## Tuning the lattice parameter c of CaSiGe (R3m) by share of Ge replaced by Sb

Calculations with r2SCAN, carried out in VASP, are used to find the share of Ge replaced by Sb that brings the lattice parameter c of CaSiGe (R3m) to 15.8392 Å, within 0.0100 Å. Runs exist for 0, 6.25, 12.5 and 25 % only.

The first run, at 0 %, gives 15.8021 Å.

Too low a value at the very first setting, which lies at one end of the range, leaves settings on one side only. Of these, 12.5 % is tried next and gives 15.9250 Å.

Drawing a straight line through the two latest results puts the target near 3.8 %. At 6.25 %, the nearest setting, the result is 15.8666 Å.

The target of 15.8392 Å lies between the results for the neighbouring settings 0 % and 6.25 %, but neither result is within the tolerance. The closest is 6.25 %, with 15.8666 Å. A straight line between the two results reaches the target at about 3.6 %.